**Which share of Co replaced by Ni gives CoCu2Ag (P3m1) the wanted lattice parameter c**

At which share of Co replaced by Ni does the lattice parameter c of CoCu2Ag (P3m1) reach 8.5857 Å, within 0.0005 Å? We answer this with EAM calculations in LAMMPS 22 Jul 2025. Runs are only possible at the settings 0, 25, 50, 75 and 100 %.

The search begins at 75 %, with a result of 8.5927 Å. The result lies above the target. To find the direction, a second run at 25 % follows, giving 8.5876 Å. A linear estimate from the last two points puts the target near 6 %. We run at 0 %, the closest setting, and get 8.5856 Å. This matches the target of 8.5857 Å within tolerance. The search stops after three runs.

All runs from this page are collected below in the order they were carried out.

| share replaced (%) | c (Å) |
|---|---|
| 75 | 8.5927 |
| 25 | 8.5876 |
| 0 | 8.5856 |